Data on Ga2HgSe4 (I-4): biaxial strain in the (110) plane and the resulting band gap

This section records a search for the biaxial strain in the (110) plane that brings the band gap of Ga2HgSe4 (I-4) to 1.346 eV, with a tolerance of 0.008 eV. All runs use r2SCAN in VASP 6.6.1. Calculations are available only at the following settings: -3, -2, -1 and 0 %.

The first setting tried is 0 %, and the value there is 1.381 eV. The first run was made at a setting at one end of the range, and its value was too high, so only settings on one side remain. The next run therefore uses -2 %, which gives 1.324 eV.

On a straight line through the two latest runs, the target falls at about -1.2 %. At -1 %, the nearest setting, the value is 1.363 eV. The target of 1.346 eV is bracketed by the neighbouring settings -2 % and -1 %, but neither result lies within the tolerance. The closest is -1 %, which gives 1.363 eV. A linear interpolation between the two results suggests that the target would be reached at around -1.4 %. No setting is therefore selected.